Using PBEsol in the unnamed code, we look for the biaxial strain in the (0001) plane that brings the density of states near the Fermi level of TiSe (NiAs type) to 0.63 states/eV per atom, within 0.01 states/eV per atom. Here the calculation accepts only a few settings, namely -2.4, -1.2, 0, +1.2 and +2.4 %.

The first run, at 0 %, gives 0.57 states/eV per atom.

Too low. With only one run we lack a direction, so we calculate at +2.4 % and find 0.71 states/eV per atom.

We fit a straight line to the last two runs and read off about +1.0 %. The run at +1.2 %, nearest to that, gives 0.63 states/eV per atom.

The result matches 0.63 states/eV per atom within the tolerance, which ends the search.